# Locating a crystal with a given effective electron mass among crystals that contain nickel

The search is among 10 crystals that contain nickel. The target is an effective electron mass of 0.748 mₑ, within 0.020 mₑ. Calculations are made singly, with r2SCAN in GPAW. Earlier work provides minimum direct gap for each candidate, as listed in the following table.

\begin{tabular}{lrr}
\hline
candidate & structure & minimum direct gap (eV) \\
\hline
TiNiSn & half-Heusler & 1.380 \\
Hf2NiPtGe2 & P-4m2 & 0.748 \\
YNiBi & half-Heusler & 0.955 \\
YNiSb & half-Heusler & 1.324 \\
KNiPS4 & P4\_2/mnm & 1.263 \\
YTaNi2Sn2 & R3m & 0.968 \\
YNbNi2Sn2 & R3m & 0.973 \\
ScNiAs & half-Heusler & 1.373 \\
YVNi2Sn2 & R3m & 0.842 \\
TiNiGe & half-Heusler & 1.653 \\
\hline
\end{tabular}

The choice is guided by earlier results for crystals that contain nickel. In these, a larger minimum direct gap mostly went with a larger effective electron mass.

For YNbNi2Sn2, taken first, an effective electron mass of 0.532 mₑ is found. Too low a value is found. Next comes YNiSb, whose minimum direct gap is larger, at 1.324 eV. The result is 0.765 mₑ. With this crystal, the search is complete after two runs.